## Which biaxial strain in the (001) plane gives HfNb3O8 (Immm) the wanted density

The density of HfNb3O8 (Immm) should come to 6.953 g/cm³, within 0.020 g/cm³. The question is which biaxial strain in the (001) plane achieves this, and PBEsol calculations in VASP 6.6.1 settle it. Runs were possible at a fixed set of values, namely -2.4, -1.6, -0.8 and 0 %.

At 0 %, the first calculation yields 6.833 g/cm³. The result is too low. Basic physics says that stretching a crystal usually lowers its density. This makes −0.8 % the sensible next setting. It returns 6.914 g/cm³. Right direction, not far enough. The search continues at −1.6 %, which yields 6.998 g/cm³. The search stops here with no setting that fits. Neighbouring settings −1.6 % and −0.8 % give results on either side of 6.953 g/cm³. Neither is within the tolerance. Setting −0.8 % comes closest, with 6.914 g/cm³. Linear interpolation puts the target at around −1.17 %.

The table that follows sums up the runs, from first to last.

\begin{tabular}{lr}
\hline
strain (\%) & density (g/cm³) \\
\hline
0 & 6.833 \\
-0.8 & 6.914 \\
-1.6 & 6.998 \\
\hline
\end{tabular}